The question addressed by these PBEsol calculations in VASP is at which strain along [0001] under uniaxial stress the transverse strain of Ga2In2AsN3 (P3m1) equals 0.26 %, within a tolerance of 0.05 %. Runs can be performed at -1.6, -0.8, +0.8 and +1.6 %, and at no settings in between.

Starting from +0.8 %, the first result is −0.23 %.
At this point the result is too low. It is known that a crystal that is stretched in one direction usually shrinks across it. This points the search toward −0.8 %, where the value is 0.24 %.
This meets the target of 0.26 % within the tolerance, so the search stops after two runs.